### Choosing the share of In replaced by Ga for a wanted density of In5Sb3P2 (Imm2)

Question: at which share of In replaced by Ga does the density of In5Sb3P2 (Imm2) reach 5.495 g/cm³, within 0.008 g/cm³? Calculations with LDA in SIESTA answer it. We can run at 0, 20, 60, 80 and 100 % only.

The search starts at 60 %, which gives 5.405 g/cm³. The result is too low. To find the direction, a second run is made at 0 %, which gives 5.520 g/cm³. A straight line through the last two runs reaches the target at about 13 %. The nearest available setting, 20 %, gives 5.480 g/cm³. Between the neighbouring settings 0 % and 20 % the result crosses the target 5.495 g/cm³, yet both miss the tolerance. 20 % is the closest, at 5.480 g/cm³, and a straight line between the two results meets the target at roughly 12 %.